### Selecting from crystals that contain titanium by formation energy

Target: a formation energy of -1.057 eV/atom, tolerance 0.100 eV/atom, among 15 crystals that contain titanium. The calculations use r2SCAN in VASP and treat one candidate at a time. The table lists the mean nearest-neighbour distance of every candidate, taken from earlier calculations.

\begin{tabular}{lrr}
\hline
candidate & structure & mean nearest-neighbour distance (Å) \\
\hline
TiVSi4 & P2\_1/m & 2.47 \\
Ti2NbN3 & Immm & 2.12 \\
Ti2Ta2Cu5Ag & P4mm & 2.63 \\
TiVN2 & P4/mmm & 2.09 \\
Sr2HfTiO6 & Pmm2 & 2.10 \\
TiCoF6 & Fm-3m & 1.89 \\
TiC & rock salt & 2.17 \\
Ti2TaW3 & P3m1 & 2.74 \\
TiAu4Pt4 & Cm & 2.74 \\
Ti2SiGe & Pmma & 2.60 \\
Ti2Nb2Cu5Ag & P4mm & 2.63 \\
BaSr2Ti3O9 & P-3m1 & 2.13 \\
TiGaAu & half-Heusler & 2.62 \\
BaTiO3 & cubic perovskite & 2.16 \\
TiFeO3 & R3c & 1.93 \\
\hline
\end{tabular}

The choice follows a trend seen in earlier results for crystals that contain titanium. Those with a larger mean nearest-neighbour distance mostly have a higher formation energy. The first calculation treats TiCoF6 and yields -3.103 eV/atom. The result falls short of the target. We move to a larger mean nearest-neighbour distance and pick TiVSi4 (2.47 Å), which gives -0.394 eV/atom. Since the value is too high, we choose TiC, whose mean nearest-neighbour distance is smaller at 2.17 Å. Its result is -1.045 eV/atom. The value falls within the tolerance, which makes this the crystal the search looks for.